Candidates: 10 crystals of four elements. The elastic constant C13 of each is calculated in turn with PBEsol in the unnamed plane-wave code until one reaches 57.8 GPa within 2.0 GPa. Mean nearest-neighbour distance for each candidate, from earlier calculations:

```
candidate,mean nearest-neighbour distance (Å)
Ca6SiGeO2 (P4/mmm),2.524
Ga2CuPS2 (I-4m2),2.297
Li2TaNbO6 (R-3),1.982
Zn3Cd2SeS4 (I-4m2),2.400
Cd3HgTe2Se2 (P3m1),2.697
Li2HgSiSe4 (I-42m),2.386
Sr2ScNbO6 (P4/mmm),2.125
ZnHgSeS (R3m),2.402
HfTiPC (P4/mmm),2.340
AlCu2AgTe4 (I-42m),2.563
```

Among crystals of four elements, mean nearest-neighbour distance and elastic constant C13 mostly move in opposite directions in earlier results: a larger mean nearest-neighbour distance goes with a lower elastic constant C13. The search uses this. The search starts with Li2HgSiSe4, which gives 28.5 GPa. Since the value falls short of the target, Sr2ScNbO6 is chosen next for its smaller mean nearest-neighbour distance of 2.125 Å. Result: 75.9 GPa. From a straight line through the two latest results, the target corresponds to a mean nearest-neighbour distance of about 2.225 Å. The next candidate is Ga2CuPS2, at 2.297 Å, with a result of 68.0 GPa. The result is above the target, so the next candidate has a larger mean nearest-neighbour distance: HfTiPC, at 2.340 Å. It gives 57.2 GPa. This is the crystal sought, and the search ends.